At which biaxial strain in the (100) plane does the band gap of TaPb2BiO6 (C2/m) come to 1.732 eV, within 0.010 eV? The question is addressed by calculations with PBEsol, carried out in Quantum ESPRESSO 7.5. Runs can be carried out at -3, -2, -1 and 0 %, and at no other settings.

Starting at 0 %, the calculation returns 1.642 eV. Because the opening run at the extreme end of the range already produced a value below the target, the search could move in one direction only. At -2 % the result was 1.706 eV.

The last two runs, joined by a straight line, point to roughly -2.8 %. Since -3 % is the nearest setting available, it is calculated next and gives 1.756 eV. The target 1.732 eV falls between the results for -3 % and -2 %, which are adjacent settings. Both miss the tolerance. Closest: -3 %, at 1.756 eV. A straight line between the two results crosses the target near -2.5 %.

The runs described above are listed below in the order in which they were carried out.

```
strain (%)  band gap (eV)
0                   1.642
-2                  1.706
-3                  1.756
```